Screening of crystals of space group Pmc2_1 that contain boron for a specified density of states near the Fermi level

The task is to find which of 9 crystals of space group Pmc2_1 that contain boron has a density of states near the Fermi level of 0.55 states/eV per atom, to within 0.01 states/eV per atom. The density of states near the Fermi level is calculated for one candidate at a time with PBEsol in VASP. Previous calculations provide the mean nearest-neighbour distance for each candidate, as follows.

| candidate | mean nearest-neighbour distance (Å) |
|---|---|
| CrFeB2 | 1.950 |
| AlBSbN | 1.858 |
| MnFeB2 | 1.961 |
| HfVB2 | 2.056 |
| FeNiB2 | 1.950 |
| ZrHfB2 | 2.188 |
| HfTiB2 | 2.116 |
| FeCoB2 | 1.951 |
| AlBPN | 1.774 |

Past results for crystals of space group Pmc2_1 that contain boron suggest that a larger mean nearest-neighbour distance mostly means a higher density of states near the Fermi level, and this is used to guide the search. We began with AlBPN, which gives 0.21 states/eV per atom. Next comes MnFeB2, chosen for its larger mean nearest-neighbour distance of 1.961 Å because the last result was too low, and it yields 0.50 states/eV per atom. The value falls short of the target. We therefore moved to HfTiB2, whose mean nearest-neighbour distance is larger at 2.116 Å, and obtained 0.51 states/eV per atom. This is below the target, so a crystal with a larger mean nearest-neighbour distance was chosen next: ZrHfB2, whose mean nearest-neighbour distance is 2.188 Å. It gives 0.55 states/eV per atom. The result lies within tolerance of the target of 0.55 states/eV per atom, so the search closes with this crystal.